The aim is to find which of 9 crystals of space group P4/mmm has a maximum atomic spin moment of 3.2 μB, within 0.1 μB, calculating one candidate at a time with r2SCAN+rVV10 in VASP 6.6.1. All structures come from an earlier relaxation with LDA.

Each candidate's density of states near the Fermi level, taken from earlier calculations, appears in the following table.

```
candidate  DOS within 0.2 eV of the Fermi level (states/eV per atom)
ScTa2Fe                                                         0.73
MnNiAg2                                                         0.45
MnAl2Ni                                                         0.42
HfTa2Fe                                                         0.75
MnFe2Ni3                                                        0.56
MnZn2Ni                                                         0.54
TiMnPb2O6                                                       0.09
Ta2MnFe                                                         0.57
ZrTa2Fe                                                         0.83
```

Guiding the choice is a rule from earlier results for crystals of space group P4/mmm: as density of states near the Fermi level rises, maximum atomic spin moment mostly falls.

The search begins with MnNiAg2, which gives 4.0 μB. Since the result is too high, Ta2MnFe is chosen next for its higher density of states near the Fermi level of 0.57 states/eV per atom, and it gives 1.4 μB. Joining the last two results by a straight line gives a density of states near the Fermi level of about 0.49 states/eV per atom. MnZn2Ni, with 0.54 states/eV per atom, is nearest among those left and yields 3.2 μB. This crystal is the one that was looked for, and the search ends here.